## Tuning the maximum zone-centre phonon frequency without LO shift of InN (wurtzite) by biaxial strain in the (11-20) plane

At what biaxial strain in the (11-20) plane does InN (wurtzite) have a maximum zone-centre phonon frequency without LO shift of 570.86 cm⁻¹, within 1.00 cm⁻¹? PBEsol runs in VASP are used to find out. Runs are possible only at -3.6, -2.4, -1.2 and 0 %.

The first run, at -1.2 %, gives 568.63 cm⁻¹. That is too low. One run cannot show which way to go, so a second one follows at -2.4 %. It gives 574.21 cm⁻¹. The search ends without a match. Between the neighbouring settings -2.4 % and -1.2 % the target of 570.86 cm⁻¹ is crossed, yet both results miss the tolerance. -1.2 % comes closest, at 568.63 cm⁻¹. Linear interpolation puts the target near -1.7 %.